Searching point defects in crystals that contain nickel for a chosen defect formation energy

The task is to find a crystal with a defect formation energy of 1.22 eV, within 0.07 eV. There are 12 point defects in crystals that contain nickel to choose from. We calculate them one by one with r2SCAN+rVV10 in the unnamed plane-wave code. Earlier calculations give the outward shift of the neighbours of each candidate. The table below lists them.

| candidate | crystal structure | defect | mean outward shift of neighbours (Å) |
|---|---|---|---|
| Ni3S4 | Fd-3m | Ni-on-S antisite, cell of 28 atoms | 0.11 |
| NiPdGe | P4/nmm | Ni-on-Pd antisite, cell of 24 atoms | -0.02 |
| Ni2Cu7 | P-31m | Ni vacancy, cell of 26 atoms | -0.02 |
| Rb4Ni3Pd3S8 | C2 | Ni-on-Pd antisite (site 3 of 3), cell of 36 atoms | -0.13 |
| NiWO4 | P2/c | W-on-Ni antisite, cell of 24 atoms | -0.01 |
| MnZnNi6 | P4/mmm | Ni-on-Mn antisite, cell of 32 atoms | -0.03 |
| NiPtSi2 | Pmc2_1 | Ni vacancy, cell of 31 atoms | -0.06 |
| TiAl2NiCu4 | Pmmm | Ni-on-Al antisite (next to 2 Al, 8 Cu and 2 Ti), cell of 32 atoms | -0.04 |
| ScNiSb | half-Heusler | Sb-on-Sc antisite, cell of 48 atoms | -0.01 |
| Ti2Al2NiCu2Ir | P-4m2 | Al-on-Ir antisite, cell of 32 atoms | 0.06 |
| Zr3Ni3Sb4 | I-43d | Ni vacancy, cell of 39 atoms | -0.06 |
| SrGa2NiPt | P4/nmm | Ni vacancy, cell of 29 atoms | -0.09 |

Earlier results hold a useful hint for point defects in crystals that contain nickel. Those with a larger outward shift of the neighbours tend to have a higher defect formation energy. So the outward shift of the neighbours guides the search. The search begins with the Ni vacancy in SrGa2NiPt, which gives 0.50 eV. This lies below the target. So we move to a larger outward shift of the neighbours. The Ni-on-Mn antisite in MnZnNi6 has -0.03 Å and gives 0.98 eV. The result is too low. A crystal with a larger outward shift of the neighbours should help. We choose the W-on-Ni antisite in NiWO4, at -0.01 Å, and get 1.26 eV. The result is close enough to 1.22 eV, and the search stops here.